The aim here is to find the biaxial strain in the (001) plane that gives ZnAg2SiS4 (I-4) a mean nearest-neighbour distance of 2.282 Å, within 0.001 Å. I ran the calculations with SevenNet-l3i5 in SevenNet. Runs can be done at -4.5, -3, -1.5 and 0 % and at no other setting.

My first run was at 0 %. It gave 2.289 Å. The value so far is too high. Since stretching a crystal usually moves its atoms apart, I moved to -3 %, which gave 2.276 Å. The last two runs put the target at about -1.6 % on a straight line. At -1.5 %, the nearest available setting, I got 2.282 Å. Since this lies within the tolerance, no further runs were needed. The search took three runs in total.